# Search of crystals of four elements for a given formation energy

PBE calculations in the unnamed code, one candidate at a time, seek a formation energy of -2.6866 eV/atom (within 0.0600 eV/atom) among 9 crystals of four elements. Earlier calculations provide the volume per atom of every candidate, listed below.

| candidate | structure | volume per atom (Å³) |
|---|---|---|
| GaInCdO4 | Imma | 13.1 |
| VCrCd2Pt2 | Cm | 20.0 |
| LaCdNiSi | Cmmm | 20.8 |
| FeSnBi2O6 | Cm | 15.0 |
| Cd2HgTe2Se | Imm2 | 34.3 |
| Ge2Sn2TeO | P4mm | 23.1 |
| AlGa2As2N | P3m1 | 19.0 |
| Al3Ga2As2P3 | Cm | 21.9 |
| LaTi2AgO6 | P4/mmm | 12.0 |

For crystals of four elements, earlier results link a larger volume per atom mostly to a higher formation energy. The search uses this to choose candidates.

VCrCd2Pt2 comes first and gives 0.1111 eV/atom. This is too high, so a crystal with a smaller volume per atom comes next: LaTi2AgO6, with 12.0 Å³. It gives -2.7133 eV/atom. The value falls inside the tolerance, so the search stops with this crystal.